Among 11 crystals of two elements, we look for a maximum zone-centre phonon frequency without LO shift of 433.2 cm⁻¹, within 40.0 cm⁻¹, by computing one candidate at a time with PBE in GPAW 26.7.0.

Earlier calculations provide the mean nearest-neighbour distance of each candidate, listed in the following table.

```
candidate    structure  mean nearest-neighbour distance (Å)
Ga2Ag           P4/mmm                               2.6347
MoGe2           I4/mmm                               2.6929
Ge3C            P6_3mc                               2.1458
Zr2Ag           I4/mmm                               3.0329
FePt3       Cu3Au type                               2.7659
ZrH2          fluorite                               2.0777
ScNi2      cubic Laves                               2.5840
WSi2            P6_422                               2.5807
Sb3As             R-3m                               2.7600
SiO2            P3_221                               1.6359
NaGe2        CdI2 type                               2.7268
```

The choice of candidates follows a trend seen in earlier results for crystals of two elements. In these, a larger mean nearest-neighbour distance usually comes with a lower maximum zone-centre phonon frequency without LO shift. We start with Ga2Ag and obtain a maximum zone-centre phonon frequency without LO shift of 212.5 cm⁻¹. The value falls short of the target. We therefore choose WSi2, whose mean nearest-neighbour distance is smaller at 2.5807 Å, and obtain 410.2 cm⁻¹. The crystal thus meets the target of 433.2 cm⁻¹, and no further candidate is needed.